Density of WMoTe4 (P-6m2) and the share of Te replaced by S required for a given value

The task is to find the share of Te replaced by S at which WMoTe4 (P-6m2) has a density of 8.15 g/cm³, to within 0.10 g/cm³. The answer is sought through rVV10 calculations in VASP. Only the settings 0, 25, 50, 75 and 100 % may be used for the runs.

The first calculation, at 75 %, yields 6.85 g/cm³. Since the result is too low and its trend with the setting is not yet known, a further run follows at 50 %, with 7.48 g/cm³. A straight line through the last two runs reaches the target at about 23 %. The nearest available setting, 25 %, gives 7.87 g/cm³. A linear estimate from the last two results places the target near 7 %. The closest setting that can be used is 0 %, which yields 8.17 g/cm³. That result lies within the tolerance, and the search is complete.